# Dependence of the volume per atom of GeO2 (rutile) on biaxial strain in the (001) plane

We sought the biaxial strain in the (001) plane at which the volume per atom of GeO2 (rutile) reaches 9.641 Å³ within 0.020 Å³, using r2SCAN calculations in the unnamed plane-wave code. Calculations are available only at the following settings: 0, +0.8, +1.6 and +2.4 %.

The first run, at 0 %, gives 9.306 Å³. Because stretching a crystal usually gives it more volume, a value that is too low indicates on which side the target lies. The next run was therefore made at +1.6 % and yielded 9.517 Å³. A linear estimate from the last two results places the target near +2.54 %. At the closest available setting, +2.4 %, we obtain 9.628 Å³. This lies within the tolerance of the target value, and the search therefore stops here.

The table below summarizes all runs described above, in chronological order.

```
strain (%)  volume per atom (Å³)
0                          9.306
1.6                        9.517
2.4                        9.628
```